**Finding the pressure that gives HfBrN (Pmmn) a chosen change in volume per atom**

Suppose we need the change in volume per atom of HfBrN (Pmmn) to be -8.34 %, within 0.40 %. We find the pressure that achieves this by calculating with PET-OMat-S+D3(BJ) in UPET 0.3.1 at one setting after another. Only a fixed set of settings is available for the runs, namely 2, 4, 6 and 8 GPa.

A first run at 6 GPa returns -10.76 %.

The value is too low so far. Since one result says nothing about the direction, we try a second setting, 4 GPa, and obtain -8.28 %.

This result meets the target within the tolerance, so we stopped the search at this point.